# Exercise: choosing among crystals that contain arsenic by density

Exercise: which of 17 crystals that contain arsenic has a density of 6.41 g/cm³, within 0.10 g/cm³? The density is calculated with HSE06 in VASP 6.6.1, one candidate at a time. The mean atomic mass of each candidate is already known:

| candidate | mean atomic mass (u) |
|---|---|
| GaAs (rock salt) | 72.3 |
| BAs (zinc blende) | 42.9 |
| GaAlAs2 (P-4m2) | 61.6 |
| Al7InAs8 (F-43m) | 56.4 |
| AlAs (zinc blende) | 51.0 |
| BAs (CsCl type) | 42.9 |
| GaAl3As4 (Pmm2) | 56.3 |
| Al3As2N (P3m1) | 40.8 |
| SbAs (R3m) | 98.3 |
| Ga3BAs4 (Amm2) | 65.0 |
| AlAs (wurtzite) | 51.0 |
| GaAlAs2 (P4/mmm) | 61.6 |
| SnAs (rock salt) | 96.8 |
| Ga3SbAs2 (Imm2) | 80.1 |
| InAs (zinc blende) | 94.9 |
| Ga2AsP (P4/mmm) | 61.3 |
| InAs (rock salt) | 94.9 |

Earlier results for crystals that contain arsenic show that a higher mean atomic mass mostly goes with a higher density. This guides the choice.

We start with AlAs (zinc blende): 3.70 g/cm³. The result is below the target, so we move to a higher mean atomic mass and take SbAs, at 98.3 u. Result: 6.33 g/cm³. This is the one looked for. It agrees with 6.41 g/cm³ within the tolerance.